### Identification of a crystal with a given transverse speed of sound among crystals with the zinc-blende structure

This section searches 12 crystals with the zinc-blende structure for a transverse speed of sound of 7.944 km/s within 0.200 km/s, calculating one candidate at a time with r2SCAN+D3(BJ) in VASP 6.6.1.

The following table lists the candidates together with their volume per atom, taken from earlier calculations.

| candidate | volume per atom (Å³) |
|---|---|
| GaP | 19.993 |
| GaAs | 22.433 |
| BSb | 17.922 |
| InSb | 34.671 |
| SiC | 10.226 |
| InAs | 28.087 |
| InP | 25.377 |
| AlAs | 22.565 |
| SnC | 16.034 |
| BAs | 13.538 |
| CdSe | 28.452 |
| BP | 11.493 |

For crystals with the zinc-blende structure, previous calculations indicate that the transverse speed of sound is mostly lower where the volume per atom is larger. The candidates are selected on this basis. The first candidate is SnC, whose transverse speed of sound comes out as 3.695 km/s. Being below the target, the result points to a crystal with a smaller volume per atom. For SiC, with 10.226 Å³, the calculation gives 7.969 km/s. Since this crystal matches the target of 7.944 km/s, the search concludes with it.